At which biaxial strain in the (001) plane does the in-plane stress of TiTaMo4 (P2/m) come to 2.56 GPa, within 0.50 GPa? This is answered with PBE in VASP 6.6.1. Runs are available only at -1.5, -0.75, +0.75 and +1.5 %.

Starting at -0.75 %, the value is -2.35 GPa.

The result so far is too low. Since more stretching needs more tensile stress, the next setting is +1.5 %. It gives 4.60 GPa.

By a linear estimate from the last two runs, the target lies at about +0.84 %. The next run is at +0.75 %, the closest setting. It gives 2.33 GPa.

This lies close enough to the target of 2.56 GPa. The search stops after three runs.